**Screening crystals of space group P4mm that contain chlorine for a target volume per atom**

Task: find which of 9 crystals of space group P4mm that contain chlorine has a volume per atom of 43.28 Å³, within 1.00 Å³. Volume per atom is calculated one candidate at a time with PBE in GPAW.

Candidates and their mean atomic mass, known beforehand:

```
candidate,mean atomic mass (u)
CsRbClF,68.21
Cs2Sn2Br3Cl3,84.93
Cs2BrCl,95.29
NaBiCl2F2,56.81
Cs2Li2Br3Cl,69.36
RbNaICl,67.70
CsSrICl2,83.67
Zr2Ge2PCl,65.69
CsTlBrCl,113.16
```

Earlier results for crystals of space group P4mm that contain chlorine show that those with a higher mean atomic mass mostly have a larger volume per atom. This guides the choice of the next candidate. Starting with NaBiCl2F2, the calculated volume per atom is 18.33 Å³. The result is below target. Next is Cs2BrCl, with a higher mean atomic mass of 95.29 u, giving 39.63 Å³. To raise the value, CsTlBrCl (mean atomic mass 113.16 u, so higher) is tried: 43.06 Å³. With this result inside the tolerance, this crystal is the answer. The search ends.